Worked exercise: searching crystals of three elements for a given maximum zone-centre phonon frequency without LO shift

There are 10 candidates, all of them crystals of three elements. We want one with a maximum zone-centre phonon frequency without LO shift of 695.73 cm⁻¹, accurate to 8.00 cm⁻¹. The calculations use PBE+D4, run in CP2K 2026.2.

Before starting, we collect the volume per atom of each candidate. These results come from earlier calculations and appear in the table below.

```
candidate  structure  volume per atom (Å³)
In2SbP         P-4m2                  30.3
Zn3CdS4         Amm2                  22.1
KBiS2           R-3m                  26.9
Al4BiSb3       P-4m2                  30.0
GaAlN2         P-4m2                  10.9
GaAlP2         P-4m2                  20.2
Ca4Sb2O       I4/mmm                  25.5
GaAlAs2        P-4m2                  22.9
GaAlSb2        P-4m2                  29.1
Sb2Te2Se        R-3m                  30.2
```

We can use a trend found in earlier results for crystals of three elements. In these crystals, the maximum zone-centre phonon frequency without LO shift is mostly lower where the volume per atom is larger. That guides our choice.

We start with In2SbP. The calculation gives 278.07 cm⁻¹.

Too low. Next comes GaAlN2, with a smaller volume per atom of 10.9 Å³. It yields 695.89 cm⁻¹.

This is within the tolerance. So this crystal is the one we were looking for.